This search asks at which biaxial strain in the (0001) plane the band gap of ScGa2InO6 (R3) reaches 2.952 eV, within 0.020 eV. rev-vdW-DF2 calculations in VASP answer it. The crystal structures come from an earlier relaxation with PBEsol. Runs exist only at the following settings: -3, -2, -1 and 0 %.

At 0 %, the first calculation yields 2.892 eV.

The search opens at the extreme setting, and the result falls short of the target. Settings on one side are all that is left, and the next run, at -1 %, yields 2.993 eV. The search ends without a match. The target of 2.952 eV lies between the results for the neighbouring settings -1 % and 0 %, yet both miss the tolerance. Of the two, -1 % comes closest with 2.993 eV. Linear interpolation puts the target at roughly -0.6 %.